Searching crystals that contain titanium for a target density

Here there are 10 crystals that contain titanium, and the goal is the one whose density comes to 5.9 g/cm³, within 0.2 g/cm³. Each candidate is calculated separately with PBE+D3(BJ), using VASP 6.6.1. We already know the mean atomic mass of all the candidates:

```
candidate,mean atomic mass (u)
TiCl3 (P6_3/mcm),38.55
TiSn3Se3S5 (Pm),66.77
ZrTi2SnS8 (C2/m),46.85
TiPt4Te5Se5 (P3m1),124.07
TiMoSe2S2 (P-6m2),60.98
ZrTiBr2 (P3m1),74.72
TiSn3Se8 (C2/m),86.31
HfTiSn3Se5S5 (P3m1),75.84
TiMoTeS3 (P3m1),61.27
TiPtTe4 (C2/m),125.56
```

So, going by earlier results for crystals that contain titanium, a higher mean atomic mass mostly means a higher density, and that is how the candidate is chosen.

Our first pick is TiMoSe2S2. It comes out at 5.3 g/cm³. The value is too low. The next choice is therefore TiSn3Se3S5, which has a higher mean atomic mass of 66.77 u, and its result is 4.9 g/cm³. The rule of thumb let us down with TiSn3Se3S5, whose result moved away from the target. The mean atomic mass is only part of the picture, and we continue. We're below the target, so we pick TiSn3Se8, whose mean atomic mass of 86.31 u is higher. That gives 5.9 g/cm³. With that result, close to 5.9 g/cm³, this crystal is the one the search was looking for.